# Finding the biaxial strain in the (010) plane that gives Nb2W3C2N3 (Pm) a target mean nearest-neighbour distance

At which biaxial strain in the (010) plane does the mean nearest-neighbour distance of Nb2W3C2N3 (Pm) reach 2.2117 Å, within 0.0020 Å? We answer this with a series of PET-OMat-S calculations in UPET. Runs were possible at 0, +1, +2 and +3 % and at no other settings, which limits the question to these points.

The first run, at 0 %, gives 2.2067 Å.

The value so far was too low. Because stretching a crystal usually moves its atoms apart, the next run used +2 %, which gave 2.2237 Å.

Following a linear estimate of about +0.6 % from the last two runs, we take the closest available setting, +1 %, which gives 2.2152 Å.

No setting reached the target. The neighbouring settings 0 % and +1 % bracket 2.2117 Å, but neither result falls within the tolerance. The closer of the two is +1 %, at 2.2152 Å, and a straight line between the two results reaches the target at about +0.6 %.